### Finding the pressure at which NbVSiN (R3m) reaches a target change in volume per atom

At which pressure does NbVSiN (R3m) attain a change in volume per atom of -2.3 % within 0.1 %? I address this question with r2SCAN in VASP. For this question I was limited to 1.5, 3, 4.5 and 6 GPa.

At 6 GPa, the first calculation yields -3.0 %. My first result, obtained at one limit of the settings, was below the target. With only one direction left to explore, I ran 4.5 GPa next and obtained -2.3 %. This matches the target of -2.3 % within the tolerance, so I stopped the search after two runs.